Among 13 crystals of space group P3m1, a crystal with a mean nearest-neighbour distance of 2.591 Å, within 0.020 Å, was sought. Candidates were calculated one after another using r2SCAN in VASP. Each candidate is listed below with its mean atomic mass, which was known before the search.

| candidate | mean atomic mass (u) |
|---|---|
| ZrHfNbN3 | 67.44 |
| GePb3C2 | 119.71 |
| SiSn2Pb5 | 162.69 |
| Cd2HgTe2S | 118.78 |
| Ga6AsP2N3 | 49.77 |
| Cd7HgSe8 | 101.20 |
| AlIn3Sb3N | 93.84 |
| MgZn2BeTe4 | 84.31 |
| Cd4SeS3 | 78.10 |
| In5Cu6Ag | 88.60 |
| Mg3HgSeS3 | 56.08 |
| WMoSiC | 79.97 |
| AlInSbP | 73.63 |

For crystals of space group P3m1, earlier results indicated that mean nearest-neighbour distance mostly rose with mean atomic mass, with a higher mean atomic mass giving a larger mean nearest-neighbour distance. Candidates were chosen accordingly.

Starting with Cd2HgTe2S, the result was 2.703 Å. Since the last result exceeded the target, Cd7HgSe8 was tried next, as its mean atomic mass of 101.20 u was lower. It gave 2.660 Å. A straight line through the last two results put the target at a mean atomic mass of about 72.99 u. Of the remaining candidates, AlInSbP came nearest, with 73.63 u, and it gave 2.496 Å. The last two results, joined by a straight line, suggested a mean atomic mass of about 89.60 u. The next run was therefore for In5Cu6Ag, at 88.60 u, and gave 2.621 Å. A straight line through the last two results gave about 85.01 u for the mean atomic mass at the target. The candidate left closest to this was MgZn2BeTe4, at 84.31 u, and it gave 2.597 Å. This crystal met the tolerance, and the search ended with it. In total, five runs were made.